Among 11 crystals that contain silicon, we look for one with a mean nearest-neighbour distance of 1.7716 Å, within 0.0300 Å. Each candidate is calculated in turn with r2SCAN in VASP.

Each candidate's mean atomic mass is already available, as listed here.

| candidate | mean atomic mass (u) |
|---|---|
| Si3Pb (C2/m) | 72.9 |
| Ba3Si4 (P4_2/mnm) | 74.9 |
| HfNiPt2Si4 (Pm) | 92.5 |
| TaNbSiC (R3m) | 78.5 |
| LaAu2Si2 (I4/mmm) | 117.8 |
| SnSiO4 (Ima2) | 35.1 |
| Ba2SrSi6N2O12 (P3) | 32.6 |
| Cr2AlSi (P6_3/mmc) | 39.8 |
| ZrSi3Ge2N8 (C2) | 30.9 |
| HfSiGeSnO8 (P-1) | 43.8 |
| Ti3PdSi4 (Pm) | 45.3 |

The choice of candidate follows a pattern seen earlier for crystals that contain silicon. Where the mean atomic mass is higher, the mean nearest-neighbour distance is mostly larger as well.

1. The first candidate is LaAu2Si2, with a mean nearest-neighbour distance of 2.6402 Å.
2. To lower the result, we choose Ti3PdSi4, whose mean atomic mass of 45.3 u is lower. The calculation gives 2.4643 Å.
3. The last value is too high. A lower mean atomic mass points to ZrSi3Ge2N8, at 30.9 u, which gives 1.7672 Å.

This crystal is therefore the one sought, and the search ends after three runs.